This search looked for a crystal among 11 crystals that contain tellurium whose density came to 7.64 g/cm³ within 0.20 g/cm³, calculating each candidate in turn with LDA in VASP. The table below gave the known mean atomic mass of each candidate.

| candidate | mean atomic mass (u) |
|---|---|
| CuAsTe (Pnma) | 88.7 |
| Na2Mg3Te4 (P-43m) | 69.9 |
| Rb2Te (P6_3/mmc) | 99.5 |
| Al2Ag2TeSe3 (C2) | 79.3 |
| Nb2Te (P-3m1) | 104.5 |
| Hg2SnTeSe2 (I4/mmm) | 134.2 |
| MgPbTeSe (P3m1) | 109.5 |
| Cd3TeS2 (I4/mmm) | 88.2 |
| Sc2GeTe4 (Cccm) | 96.1 |
| GeBi2Te2Se2 (I-4m2) | 129.1 |
| Cd5Te3Se2 (R-3m) | 110.3 |

In earlier results for crystals that contain tellurium, those with a higher mean atomic mass had mostly shown a higher density. The candidates were selected on this basis. The search started with Na2Mg3Te4, for which the result was 3.61 g/cm³. Since the value was below the target, the search moved to a higher mean atomic mass with Cd5Te3Se2, at 110.3 u, which gave 7.50 g/cm³. This crystal was the one sought, and no further candidates were examined.